**Search over strain along [0001] under uniaxial stress for a chosen volume per atom of GeSn (P3m1)**

The volume per atom of GeSn (P3m1) depends on the strain along [0001] under uniaxial stress. The aim is a value of 28.370 Å³, within 0.020 Å³. The runs use GFN1-xTB in tblite. Calculations are available only at -3.6, -2.4, -1.2 and 0 %.

The starting point is 0 %. There the value is 28.605 Å³. A result that is too high calls for a change of setting. The change is chosen because stretching a crystal usually gives it more volume. -2.4 % is taken next. It yields 28.367 Å³. This value is close enough to the target. The search is complete. The runs interpolate to about -2.37 % for a value of exactly 28.370 Å³.